## SiGe (wurtzite): locating the thickness of a hydrogen-capped film with (10-10) faces that yields a chosen electron affinity

Target for this series: an electron affinity of 3.379 eV for SiGe (wurtzite), within 0.008 eV, by adjusting the thickness of a hydrogen-capped film with (10-10) faces. Calculations are done with HSE06@PBE in GPAW 26.7.0. All calculations start from geometries relaxed with PBEsol. No settings other than 6.8, 10.2, 13.6 and 16.9 Å could be computed in this series.

A first calculation was made at 6.8 Å. It gave 3.215 eV. Since the first run already sat at the end of the range and fell short of the target, the only settings left to test are on the opposite side. Setting 13.6 Å was taken next and gave 3.346 eV. Since the last step did not go far enough, 16.9 Å was tried next. The result was 3.376 eV. The result agrees with the target of 3.379 eV within the tolerance, so no further runs are needed. The search took three runs.